Target volume per atom for TaNb3N4 (R-3m): search over pressure

Calculations with PET-MAD-S 1.6 in UPET 0.3.1 are used to determine the pressure at which the volume per atom of TaNb3N4 (R-3m) equals 10.765 Å³, within 0.010 Å³. Calculations are available only at the following settings: 0, 2.5, 5 and 7.5 GPa.

At 7.5 GPa, the first run yields 10.472 Å³. It is known that pressure lowers the volume per atom. As the value was too low, the search moved to 2.5 GPa, and the result was 10.664 Å³. Linear estimation from the last two runs places the target near −0.1 GPa. The closest available setting, 0 GPa, gives 10.768 Å³. This meets the target within the tolerance. In total, three runs were needed.